Picking a candidate from crystals that contain selenium by effective electron mass

We are looking among 11 crystals that contain selenium for one with an effective electron mass of 0.16 mₑ, give or take 0.01 mₑ. Candidates are calculated one by one with optB88-vdW in CP2K. Before these calculations, the structures were relaxed with a different method, PBEsol.

The minimum direct gap for each candidate is already known from earlier calculations:

```
candidate,structure,minimum direct gap (eV)
Mg2Cd4Te3Se3,P3m1,0.54
La2SeO2,P-3m1,2.78
Zn4Te3Se,P-43m,1.04
Rb4ZrSe4,P-43m,2.63
Zn5SeS4,R3m,1.58
ZnCd4Se3S2,Imm2,0.77
Rb4HfSe4,P-43m,2.52
Cd10Se9S,Cm,0.55
Mg2Zn3Se2S3,R3m,1.85
MgCd3Se3S,R3m,0.87
ZrPbSeO2,P4/mmm,1.14
```

Among crystals that contain selenium, those with a larger minimum direct gap mostly have a larger effective electron mass as well, judging by earlier results. That shapes which candidate we try. We start with Mg2Cd4Te3Se3. Its effective electron mass is 0.09 mₑ. Too low. Next is MgCd3Se3S, whose minimum direct gap is larger at 0.87 eV, and it gives 0.10 mₑ. The result is below target, so a larger minimum direct gap is called for. ZrPbSeO2 has 1.14 eV and comes out at 0.13 mₑ. Linear estimate from the last two results: a minimum direct gap of about 1.41 eV. Among the candidates left, Zn5SeS4 is closest (1.58 eV) and gives 0.16 mₑ. That matches the target of 0.16 mₑ, and the search ends with this crystal.